Reaching a wanted density in Na2HgO2 (I4/mmm) by adjusting the pressure

The question for Na2HgO2 (I4/mmm) is this: at which pressure does its density come to 6.727 g/cm³, within 0.040 g/cm³? Calculations with rev-vdW-DF2 in CP2K will tell us. In answering this, we are restricted to the settings at which a run can be made, namely 0, 2.5, 5 and 7.5 GPa.

Starting at 0 GPa, we obtain 5.941 g/cm³. So far the result is too low. Physics tells us that pressure raises the density, and following that hint we move to 5 GPa, where the value comes out at 6.519 g/cm³. By a linear estimate from the last two runs, the target should lie at about 6.8 GPa. The run at 7.5 GPa, the nearest setting available, gives 6.745 g/cm³. The result therefore lies close enough to the target of 6.727 g/cm³, and we stop after three runs.